The share of In replaced by Sc giving Al2GaInP4 (Pm) a density of 3.289 g/cm³ (within 0.040 g/cm³) is sought. Each run uses PET-OMat-S in UPET 0.3.1. Runs are available only at 0, 33.3, 66.7 and 100 %.

Start at 100 %. Result: 2.731 g/cm³. Result of the first run is below the target. That run already sat at the limit of the range, so the search can only move one way. 33.3 % gives 3.173 g/cm³. Still short of the target. Further on at 0 % gives 3.395 g/cm³. No setting meets the tolerance. 0 % and 33.3 % are neighbouring settings and the target of 3.289 g/cm³ lies between their results, but neither is close enough. Closest: 0 %, at 3.395 g/cm³. Linear interpolation between the two reaches the target at about 16 %.